This memo sets out a search among 11 films with (0001) faces for an ionisation energy of 5.60 eV within 0.10 eV, calculating one candidate at a time with r2SCAN in VASP 6.6.1. The geometries used here are those obtained from an earlier relaxation with PBE. Values of band gap from earlier calculations are available for all candidates and are given here.

| candidate | crystal structure | film | band gap (eV) |
|---|---|---|---|
| Te(0001) | P3_121 | 6.0 Å | 0.5 |
| Si3N4(0001) | P6_3/m | 5.9 Å | 2.7 |
| Ge(0001) | P6_3/mmc | 13.3 Å, H-capped | 0.4 |
| Ge4Br(0001) | – | 13 Å, H-capped, Br at the surface | 0.2 |
| Lu2O3(0001) | P-3m1 | 5.8 Å | 4.3 |
| Si2SeO3(0001) | – | 7 Å, Se at the surface | 2.8 |
| Al2O3(0001) | R-3c | 6.6 Å | 5.7 |
| Si2SO3(0001) | – | 7 Å, S at the surface | 3.3 |
| GeSn(0001) | R-3m | 7.2 Å, H-capped | 0.2 |
| Ge4H(0001) | – | 13 Å, H-capped, H at the surface | 0.2 |
| Y2O3(0001) | P-3m1 | 5.9 Å | 4.5 |

In films with (0001) faces, earlier calculations show the ionisation energy tending to be higher when the band gap is larger. Candidates are chosen with this in mind.

The first calculation, for Te(0001), yields 5.82 eV.

Since the value is too high, the search moves to a smaller band gap and takes Ge4Br(0001) (0.2 eV), which yields 5.61 eV.

The result lies within tolerance of the target of 5.60 eV, so the search closes with this crystal.